The density of crystals of space group P4mm and the choice of a crystal

Which of 10 crystals of space group P4mm reaches a density of 5.57 g/cm³, within 0.20 g/cm³, is settled by calculation. With PET-OMat-S in UPET, the candidates are treated one at a time. The following table lists the known mean atomic mass of every candidate.

```
candidate,mean atomic mass (u)
Fe2Co3Ag3,76.5
Fe2Co3Au3,109.9
FeSbO3,45.1
AlGaCoPd,65.5
Al7NiPt2Ru4,74.4
CuPtIrRu,138.0
HfVW2N2,104.2
ZrHfPb2O6,78.0
Pt2SiGe,122.7
Fe2Co3Cu3,59.9
```

Within crystals of space group P4mm, earlier results show a higher mean atomic mass mostly paired with a higher density, and this is what guides the choice here.

First we calculate ZrHfPb2O6, which gives 8.80 g/cm³. Since the value is too high, the next candidate is FeSbO3, with a lower mean atomic mass of 45.1 u. Its result is 5.57 g/cm³. With this, the crystal that matches the target of 5.57 g/cm³ has been found.